Using VASP 6.6.1 and PBEsol, we sought the share of Zn replaced by Cd at which the mean nearest-neighbour distance of SrHfZn4Sb4 (P2/m) comes to 2.9680 Å, with a tolerance of 0.0100 Å. The calculations are limited to 0, 25, 50, 75 and 100 %.

A first calculation at 0 % yields 2.7655 Å. With the first run at an extreme setting and its value too low, the search can only continue to one side. 50 % gives 2.8174 Å.

Continuing in the same direction to 75 % gives 2.8737 Å, since the last step was not enough. The last step went the right way but not far enough, so the next run is at 100 %. It gives 2.9642 Å. The target, 2.9680 Å, is met within tolerance, and the search ends.